A target volume per atom among crystals of space group P3m1

The search covers 15 crystals of space group P3m1 and stops at one whose volume per atom is 13.444 Å³, within 0.700 Å³. Calculations use PET-OMAD-S in UPET, one candidate per run.

Each candidate's mean atomic mass is available in advance and appears in the table below.

```
candidate	mean atomic mass (u)
ZnPb3Se4	125.36
ZrHfTiN3	59.93
ZnPb4TeSe4	133.77
SiGe3	61.49
KAu3IN	128.49
Si4Sn5C7	49.37
HfTiC2	62.59
AlGa3PN3	38.64
AlBSbP	47.63
GaB2PN2	25.06
CuAgPdSb	99.90
Al4Ga2Sb4AsP	70.03
Zr3Hf2TiN6	63.55
ZrPbSbN	108.55
Ga3BiP2	80.02
```

In crystals of space group P3m1, the volume per atom is mostly larger when the mean atomic mass is higher, as earlier results show. The search uses this trend to pick candidates.

First calculated is ZnPb4TeSe4. Its volume per atom comes out as 28.943 Å³.

To lower the result, the search moves to a lower mean atomic mass, choosing SiGe3 (61.49 u). Its result is 21.954 Å³.

Since the value is above the target, a crystal with a lower mean atomic mass is chosen next. This is GaB2PN2, at 25.06 u, and it gives 9.674 Å³.

Linear estimate from the last two results: a mean atomic mass of about 36.24 u. Nearest candidate left: AlGa3PN3, with 38.64 u, giving 13.165 Å³.

The value meets the target 13.444 Å³ within the tolerance, so this crystal is the result of the search.